### Searching among crystals of space group P6_3/mmc for a wanted effective electron mass

My aim was to find a crystal among 13 crystals of space group P6_3/mmc with an effective electron mass of 0.154 mₑ, allowing a deviation of 0.020 mₑ. Each candidate was calculated separately with r2SCAN in VASP 6.6.1. The following table shows the minimum direct gap of the candidates, as known from earlier calculations.

| candidate | minimum direct gap (eV) |
|---|---|
| Na2CO3 | 4.03 |
| YGaO3 | 3.53 |
| SrTiO3 | 2.26 |
| LuYO3 | 3.57 |
| Li3N | 2.66 |
| HfPbO3 | 3.48 |
| GaCuO2 | 2.15 |
| AlCuO2 | 2.87 |
| Li2CO3 | 4.86 |
| PbS | 1.73 |
| Rb3Sb | 0.57 |
| Cs3AgS | 1.95 |
| K2CO3 | 4.11 |

Since earlier results for crystals of space group P6_3/mmc show that a larger minimum direct gap mostly means a larger effective electron mass, I used the minimum direct gap to decide where to look next.

1. The first candidate I calculated was Li2CO3, and its effective electron mass came out as 0.994 mₑ.
2. To bring the result down, I went to Rb3Sb, which has a smaller minimum direct gap (0.57 eV). Its result was 0.152 mₑ.

I took this crystal as the answer, having made two runs.